Finding the biaxial strain in the (0001) plane at which CdPtF6 (R-3) reaches a target band gap

Target: a band gap of 2.22 eV for CdPtF6 (R-3), with a tolerance of 0.01 eV. We vary the biaxial strain in the (0001) plane and calculate each case with WC in GPAW. The crystal structures were relaxed beforehand with PBEsol, a different method from the one used here. Any run has to use one of -2.4, -1.2, 0, +1.2 and +2.4 %. Settings in between are not available.

Run one, at 0 %: 2.20 eV. That is too low. One run does not tell us which way to go, so we try -2.4 % next and get 2.25 eV. The linear estimate from the last two runs is about -1.0 %. The nearest setting we can use is -1.2 %: 2.22 eV. That is inside the tolerance. No further runs are needed.